**Share of Te replaced by S and the lattice parameter b of Zn4Te3Se (R3m)**

The question here is at which share of Te replaced by S the lattice parameter b of Zn4Te3Se (R3m) comes within 0.0200 Å of 4.2340 Å. I answered it with Stillinger-Weber calculations in LAMMPS 22 Jul 2025. Calculations are possible at 0, 16.7, 50, 83.3 and 100 % only, and at no other setting.

A first calculation at 50 % gives 4.0702 Å. This is below the target. To learn which way to go, I made a second run at 83.3 % and obtained 3.9647 Å. The last step went the wrong way, so I ran 16.7 %, on the other side. It gives 4.1697 Å. That was the right direction, but not far enough. The next run, at 0 %, gives 4.2244 Å. This is within the tolerance, so I ended the search here.

For reference, I give every run in the table below, in the order of calculation.

```
share replaced (%)   b (Å)
50                  4.0702
83.3                3.9647
16.7                4.1697
0                   4.2244
```